The question is which of 11 crystals that contain silver has a formation energy of -2.397 eV/atom, within 0.080 eV/atom. The formation energy is calculated with PBE+U in VASP 6.6.1, one candidate at a time.

Known mean atomic masses of the candidates:

```
candidate,structure,mean atomic mass (u)
Gd3Al7Ag2,R-3m,73.0
V3AlAgO8,Cm,32.0
ZrFeAgO4,Pnma,45.6
Mn3Ag2SnO8,Cmc2_1,44.8
NaCrAgO3,Fddd,38.5
FeAg2O2F,C2/m,53.8
VAg2OF5,P3_1,42.0
CoAg6O4,P6_3mc,70.0
Gd2Al5Ag5,Pmmm,82.4
FeAgPO4,P2_1/c,37.0
Ni2Ag2O3,P2_12_12_1,54.4
```

Earlier results for crystals that contain silver show a trend. Those with a higher mean atomic mass mostly have a higher formation energy. This guides the choice of candidates.

The search starts with FeAgPO4. The calculated formation energy is -1.961 eV/atom. The value lies above the target. So the next candidate should have a lower mean atomic mass. V3AlAgO8 is chosen, at 32.0 u. Its result is -2.370 eV/atom. This crystal matches the target of -2.397 eV/atom. The search is complete after two runs.